The aim is a crystal with a band gap of 1.17 eV, within 0.10 eV, chosen from 12 crystals that contain indium. Candidates are calculated one by one with r2SCAN in VASP. Here is the volume per atom of each candidate, as found in earlier calculations.

| candidate | structure | volume per atom (Å³) |
|---|---|---|
| GaInO3 | Pnma | 10.6 |
| Al3Ga2InN6 | Cm | 11.5 |
| Al8In2Sb5P5 | Cm | 25.6 |
| Sc3InN4 | P-43m | 14.8 |
| Hf2InC | P6_3/mmc | 17.5 |
| Al8In2As5P5 | Cm | 22.6 |
| GaInSbAs | Pm | 28.8 |
| In2GeTe4 | I-4m2 | 30.6 |
| Ti2InAgO6 | I-42m | 11.1 |
| AlIn5WO12 | P1 | 11.9 |
| Al3InSbP3 | Pmm2 | 23.8 |
| Ga2InSb3 | P3m1 | 31.0 |

For crystals that contain indium, I know from earlier results that the band gap mostly falls as the volume per atom rises. Where I need a smaller band gap, I pick a candidate whose volume per atom is larger. For Al8In2As5P5, the first candidate, I find 1.47 eV. The result is too high. The next candidate should have a larger volume per atom, so I take Al8In2Sb5P5, with 25.6 Å³, and obtain 0.75 eV. From a linear estimate based on the last two results, the target should lie near a volume per atom of 23.9 Å³. The closest remaining candidate is Al3InSbP3 (23.8 Å³). It gives 1.19 eV. The result lies within the tolerance of the target, which makes this the crystal I wanted.